## Finding the share of Ga replaced by Al that gives Ga4Te2SeS (P3m1) a chosen density

The task here is to find the share of Ga replaced by Al that brings the density of Ga4Te2SeS (P3m1) to 4.503 g/cm³, with a tolerance of 0.070 g/cm³. The answer comes from calculations with PBE+D3(BJ) using ABINIT. Calculations are available only at the following settings: 0, 25, 50, 75 and 100 %.

We start at 75 % and obtain 4.051 g/cm³.

The value is too low. Since one run cannot tell us in which direction to move, we try a second setting, 100 %, and obtain 3.700 g/cm³.

If we draw a straight line through the last two results, it meets the target near 43 %. We run at 50 %, the closest setting available, and obtain 4.367 g/cm³.

The direction was right, but the step was too small. A run further on, at 25 %, gives 4.708 g/cm³.

The target of 4.503 g/cm³ lies between the results for 25 % and 50 %, which are neighbouring settings, but neither result is within the tolerance. The closer of the two is 50 %, at 4.367 g/cm³. A straight line between the two results reaches the target at about 40 %.